Search over pressure for a wanted lattice parameter a of AlCuPtRh (F-43m)

Using SevenNet 0.13.0 with SevenNet-0, the search determines the pressure at which the lattice parameter a of AlCuPtRh (F-43m) equals 6.0727 Å, within a tolerance of 0.0040 Å. Runs are possible only at the following settings: 0, 3, 6 and 9 GPa.

Starting at 3 GPa, the workflow obtains 6.0414 Å. The value obtained so far is too low. Because pressure usually shortens the lattice parameters, the search moves to 0 GPa, which gives 6.0705 Å. The result is within the tolerance, so the workflow accepts it and stops the search.